Finding the pressure that gives CdCu2SiSe2S2 (Fmm2) the wanted minimum direct gap

Here's the question: at which pressure does the minimum direct gap of CdCu2SiSe2S2 (Fmm2) reach 1.934 eV, to within 0.005 eV? We answer it with HSE06 calculations in the unnamed code. Before guessing, remember that the setting can only be 0, 0.5, 1 and 2 GPa, because those are the runs we are able to do.

Our first run is at 2 GPa, and it returns 1.983 eV. Look at where we started: an end of the range, and the value was already too high. Only one direction is left, so we go to 1 GPa, which gives 1.936 eV. Close enough to 1.934 eV, and the search ends after two runs.